ZrSnO3 (P4mm): the strain along [110] under uniaxial stress that gives a uniaxial stress of -1.2 GPa within 0.1 GPa is sought. Each run uses MACE-MPA-0+D3(BJ) in MACE 0.3.16. We can compute at -1, -0.5, +0.5 and +1 %, and at no setting in between.

Run 1: -0.5 %, result -0.6 GPa.

Current result: too high. Because more stretching needs more tensile stress, -1 % is the setting to try next. The run gives -1.2 GPa.

This is within tolerance of the target, so the search ends.